At which share of Se replaced by S does the volume per atom of TaPbSe2 (P-6m2) reach 20.911 Å³, within 0.100 Å³? This is determined by calculations with LDA in VASP. No settings other than 0, 33.3, 50, 83.3 and 100 % were considered in the calculations.

The search is started at 83.3 %, where 21.228 Å³ is obtained. As the value is too high and a single run gives no direction, a further run at 33.3 % is required. It gives 22.355 Å³.

The last two runs, joined by a straight line, place the target at about 97 %. At 100 %, the nearest setting available, 20.855 Å³ is obtained. The target 20.911 Å³ is thereby reached within the tolerance, and no further runs were made.